Among 9 crystals with the zinc-blende structure, which one has a band gap of 0.8 eV, within 0.1 eV? Calculations with revPBE in Elk check one candidate at a time. Before these calculations, the structures were relaxed with PBEsol. For every candidate, the mean atomic mass is already available:

| candidate | mean atomic mass (u) |
|---|---|
| BN | 12.41 |
| BP | 20.89 |
| NbN | 53.46 |
| GaP | 50.35 |
| GaAs | 72.32 |
| BAs | 42.87 |
| InP | 72.90 |
| SnC | 65.36 |
| CoSi | 43.51 |

Earlier results for crystals with the zinc-blende structure show that a higher mean atomic mass mostly goes with a smaller band gap. We use this to choose.

The first candidate is GaAs. Its band gap comes out as 0.6 eV.

The value is too low. A lower mean atomic mass should help, so we try SnC (65.36 u). It gives 0.8 eV.

This is the crystal we were looking for.